### Screening crystals of space group C2/m by shear modulus

The aim was to find which of 13 crystals of space group C2/m had a shear modulus of 43.12 GPa, within 4.00 GPa. The shear modulus was calculated for one candidate at a time with SevenNet-0 in SevenNet.

The table below records the volume per atom of each candidate, taken from earlier calculations.

<table>
<tr><th>candidate</th><th>volume per atom (Å³)</th></tr>
<tr><td>Hf2SiGeO8</td><td>10.74</td></tr>
<tr><td>Hf3Ta9In10</td><td>21.05</td></tr>
<tr><td>Sc2AlN3</td><td>10.57</td></tr>
<tr><td>TaNb4Ru5</td><td>16.21</td></tr>
<tr><td>Cd2Pb3Se5</td><td>27.51</td></tr>
<tr><td>ZrHfSi4</td><td>16.65</td></tr>
<tr><td>Sn4Te2SeS</td><td>29.40</td></tr>
<tr><td>Mg4ZnCdO6</td><td>10.44</td></tr>
<tr><td>CoNiCu4Sn2</td><td>13.81</td></tr>
<tr><td>Sc4AlInN6</td><td>11.22</td></tr>
<tr><td>Hf2TiWC4</td><td>11.39</td></tr>
<tr><td>Sc3In2N5</td><td>12.09</td></tr>
<tr><td>Mn4AlGaB4</td><td>9.30</td></tr>
</table>

Among crystals of space group C2/m, a larger volume per atom had mostly gone with a lower shear modulus in earlier results. The search used this as a guide, within crystals of space group C2/m only. Candidate 1, Sc3In2N5, gave a shear modulus of 92.30 GPa. Too high. A larger volume per atom was sought, and Hf3Ta9In10, at 21.05 Å³, gave 33.41 GPa. The result lay below the target. The next candidate, ZrHfSi4, had a smaller volume per atom (16.65 Å³) and gave 60.16 GPa. After three runs, no crystal was found. The results and the search rule placed the volume per atom of the wanted crystal between 16.65 Å³ and 21.05 Å³, and none of the remaining candidates lay in that interval. The nearest value came from Hf3Ta9In10, with 33.41 GPa.